## Finding the pressure that gives NaZnHBr2 (Pmmm) a chosen band gap

The aim is to find the pressure at which NaZnHBr2 (Pmmm) has a band gap of 1.24 eV, to within 0.02 eV. Each trial setting is calculated with PBEsol using VASP. Runs are available at 0, 5, 10 and 15 GPa and at no other settings.

The first run, at 0 GPa, gives 1.50 eV.

With the first run at a limit of the range and its value too high, the remaining choices all lie on one side. The run at 10 GPa yields 1.23 eV.

The result is close enough to the target of 1.24 eV, and no further runs are needed.